**Finding a crystal with a wanted Debye temperature among crystals of space group I4/mmm that contain tungsten**

The question here is which of 13 crystals of space group I4/mmm that contain tungsten has a Debye temperature of 201.7 K, within 10.0 K. The Debye temperature is calculated one candidate at a time with PET-OMat-S in UPET. The mean nearest-neighbour distance of each candidate is already known from earlier calculations and is listed in the table below.

```
candidate	mean nearest-neighbour distance (Å)
Ti2TaW5	2.77
WSi2	2.61
WGe2	2.70
TaW5Mo2	2.77
NbW4	2.76
AgW4	2.73
Nb5W2	2.82
Hf2WC3	2.23
TiW2	2.72
W2MoSi6	2.61
Nb2W2C3	2.15
TaNb2W5	2.80
Ru8W	2.69
```

Among crystals of space group I4/mmm that contain tungsten, the Debye temperature has mostly been found to decrease as the mean nearest-neighbour distance becomes larger in earlier results, so this helped decide which candidate to try next. TiW2 is calculated first, with a result of 267.9 K. The result lies above the target, so TaNb2W5 is tried next, as its mean nearest-neighbour distance is larger (2.80 Å). It gives 299.4 K. Against the rule of thumb, TaNb2W5 gives a value further from the target. So the mean nearest-neighbour distance is only a rough guide, and more candidates are tried. Since the result is above the target, a crystal with a larger mean nearest-neighbour distance is chosen next. This is Nb5W2, whose mean nearest-neighbour distance is 2.82 Å, and it gives 208.3 K. The result is within the tolerance, which means this crystal is the answer, found after three runs.